# Screening of crystals of four elements for a chosen value of the transverse speed of sound

Using UPET at the PET-OMat-S level, I search 10 crystals of four elements for a transverse speed of sound of 1.314 km/s, with a tolerance of 0.100 km/s, calculating one candidate at a time. For guidance, the table below gives the known mean atomic mass of each candidate.

| candidate | mean atomic mass (u) |
|---|---|
| NiPdIrSi6 (Imm2) | 58.43 |
| Mg2GeSnO6 (R3) | 33.59 |
| SrCaAsI (Pmm2) | 82.38 |
| Li6VBr7Cl (I4mm) | 45.82 |
| CsGeBr2Cl (Cm) | 80.16 |
| Sr4Ca4GeSn3 (Pm) | 78.30 |
| Ti2VCr2N5 (Cm) | 32.07 |
| Ba2TaRuO6 (Fm-3m) | 65.27 |
| Ga3In2Sb3As2 (Cm) | 95.39 |
| GaCuTeS (Pm) | 73.23 |

Earlier results for crystals of four elements show that those with a higher mean atomic mass mostly have a lower transverse speed of sound. I use this trend to guide the choice of the next candidate.

Li6VBr7Cl is calculated first and gives 1.973 km/s. The result exceeds the target. I therefore choose NiPdIrSi6, whose mean atomic mass is higher at 58.43 u, and obtain 1.879 km/s. Too high. A crystal with a higher mean atomic mass comes next, namely Ba2TaRuO6 at 65.27 u, which gives 3.165 km/s. Against expectation, Ba2TaRuO6 moves the result away from the target. The mean atomic mass clearly does not tell the whole story. Since the value is too high, the next candidate should have a higher mean atomic mass. I take SrCaAsI (82.38 u), which yields 1.064 km/s. A straight line through the last two results puts the target at a mean atomic mass of about 80.34 u. Of the remaining candidates, CsGeBr2Cl (80.16 u) comes closest and gives 1.224 km/s. The value agrees with 1.314 km/s within the tolerance, so this crystal is the answer to the search.